The target is a band gap of 6.84 eV for CaF2 (fluorite), with a tolerance of 0.02 eV. We vary the biaxial strain in the (001) plane and calculate each setting with PBE in Quantum ESPRESSO 7.5. Only the settings -1, 0, +1 and +2 % can be computed, and the search is restricted to these values.

The first run, at 0 %, gives 7.14 eV. The value is above the target. With only one point we cannot tell the direction, so we try +1 % next and get 7.00 eV. The last two points, joined by a straight line, suggest about +2.1 %. We take the nearest available setting, +2 %, which gives 6.84 eV. Since this is within the tolerance, we stop here.